Using UPET 0.3.1 with PET-MAD-S 1.6, a series of runs for NbRuW2O8 (Cmmm) was made to locate the pressure that gives a volume per atom of 11.060 Å³ to within 0.030 Å³. Runs are restricted to 0, 3, 6, 9 and 12 GPa.

At 0 GPa, the initial value is 11.140 Å³. Because pressure lowers the volume per atom, a result that is too high points to 3 GPa as the next setting. That run gives 11.008 Å³. Between the adjacent settings 0 GPa and 3 GPa the results enclose 11.060 Å³ without either lying within the tolerance. A linear estimate between them gives about 1.8 GPa. The closest of the computed results is 11.008 Å³, obtained for 3 GPa.